One candidate at a time, AM05+U calculations in VASP give the mean nearest-neighbour distance of 9 crystals that contain magnesium until one reaches 2.56 Å, within 0.02 Å.

Known in advance, the mean atomic mass of each candidate is listed below:

```json
[
  {"candidate": "MgMnTe2 (P-4m2)", "mean atomic mass (u)": 83.6},
  {"candidate": "Mg2Zn2SeS3 (P3m1)", "mean atomic mass (u)": 44.3},
  {"candidate": "MgZn3Se2S2 (P3m1)", "mean atomic mass (u)": 55.3},
  {"candidate": "Mg2ZrTiO6 (P4/mmm)", "mean atomic mass (u)": 28.4},
  {"candidate": "MgHgF3 (cubic perovskite)", "mean atomic mass (u)": 56.4},
  {"candidate": "MgZnO2 (P4/mmm)", "mean atomic mass (u)": 30.4},
  {"candidate": "MgMnS2 (P-4m2)", "mean atomic mass (u)": 35.8},
  {"candidate": "Mg2ZnO3 (P-3m1)", "mean atomic mass (u)": 27.0},
  {"candidate": "MgMnSe2 (P-4m2)", "mean atomic mass (u)": 59.3}
]
```

Earlier results for crystals that contain magnesium show that a higher mean atomic mass mostly goes with a larger mean nearest-neighbour distance. This guides the choice.

First up: MgMnTe2. Result: 2.78 Å. To bring the value down, the next candidate has a lower mean atomic mass: MgMnSe2 (59.3 u). It returns 2.57 Å. That matches 2.56 Å within the tolerance, so this is the crystal.